The pressure at which the density of Ni2Pt2Si3Ge (Pm) comes to 9.77 g/cm³, within 0.03 g/cm³, is sought. Calculations were performed with PBE in SIESTA. No settings other than 0, 2.5, 5, 7.5 and 10 GPa were considered in the calculations.

The search is started at 0 GPa, where 9.64 g/cm³ is obtained.

The next run used 2.5 GPa, which gave 9.78 g/cm³. This setting was chosen on the side indicated by physics, since pressure raises the density and the preceding value was too low.

The target 9.77 g/cm³ is thereby reached within the tolerance, and no further runs were made.